This page tracks a search for the pressure that brings the mean nearest-neighbour distance of SrHfP2 (R-3m) to 2.772 Å within 0.001 Å, with each run done in SIESTA 5.4.2 at the revPBE level. Only the settings 0, 0.5, 1, 1.5 and 2 GPa are available for runs, so the search is limited to these.

The search begins at 1 GPa, where the value is 2.766 Å. Our current value is too low. Physics points the way here: pressure usually brings the atoms closer together. Following that, we moved to 0.5 GPa and obtained 2.772 Å. That is close enough to the target of 2.772 Å, and no further runs are needed.